Matching a wanted maximum zone-centre phonon frequency without LO shift within crystals with the hcp structure: a computational search

Among 11 crystals with the hcp structure, we look for a maximum zone-centre phonon frequency without LO shift of 105.7 cm⁻¹, allowing 6.0 cm⁻¹. Candidates are calculated one after another with MACE-MPA-0 in MACE 0.3.16.

From earlier calculations, the candidates have the following values of mean nearest-neighbour distance.

| candidate | mean nearest-neighbour distance (Å) |
|---|---|
| Ta | 2.892 |
| Ag | 2.940 |
| V | 2.589 |
| Na | 3.720 |
| Mg | 3.175 |
| In | 3.368 |
| Cd | 3.030 |
| Er | 3.469 |
| Zr | 3.196 |
| Y | 3.530 |
| Al | 2.830 |

Since earlier results for crystals with the hcp structure mostly pair a larger mean nearest-neighbour distance with a lower maximum zone-centre phonon frequency without LO shift, we choose candidates accordingly.

Starting with Er, we obtain a maximum zone-centre phonon frequency without LO shift of 68.4 cm⁻¹.

Since the value falls short, we try In, whose mean nearest-neighbour distance is smaller at 3.368 Å. It gives 96.2 cm⁻¹.

The value is too low, and Zr, having a smaller mean nearest-neighbour distance of 3.196 Å, is therefore examined. It gives 108.1 cm⁻¹.

With this result the crystal meets the target of 105.7 cm⁻¹, and we stop after three runs.